### Volume per atom of Sn4Se3S5 (R3m) as a function of strain along [1-100] under uniaxial stress

Sought: the strain along [1-100] under uniaxial stress that gives Sn4Se3S5 (R3m) a volume per atom of 24.393 Å³, within 0.010 Å³. All runs were made with PBEsol in VASP. No settings other than -2.25, -1.5, -0.75 and 0 % were considered in the calculations.

The search is started at -0.75 %, where 24.301 Å³ is obtained. The next run used 0 %, which gave 24.400 Å³. This setting was chosen on the side indicated by physics, since stretching a crystal usually gives it more volume and the preceding value was too low. This value lies within the tolerance, so the search was concluded after two runs. By interpolation between the runs, a value of exactly 24.393 Å³ corresponds to about -0.053 %.